Using PBEsol in VASP, we look for the pressure that gives TiO2 (I4_1/amd) a volume per atom of 11.259 Å³, within 0.010 Å³. Only a discrete set of settings can be examined here, namely 0, 1.5, 3 and 4.5 GPa.

A first calculation at 0 GPa yields 11.348 Å³.

It helps here to recall that pressure lowers the volume per atom. The value obtained so far is too high, so the next run uses 3 GPa, on the side this indicates, and yields 11.163 Å³.

A linear estimate from the last two runs places the target near 1.4 GPa. We take the nearest available setting, 1.5 GPa, and obtain 11.254 Å³.

That is within the tolerance, and the search stops here.

It is useful to see the whole sequence at once, and the table below gives each run in the order in which it was made.

\begin{tabular}{lr}
\hline
pressure (GPa) & volume per atom (Å³) \\
\hline
0 & 11.348 \\
3 & 11.163 \\
1.5 & 11.254 \\
\hline
\end{tabular}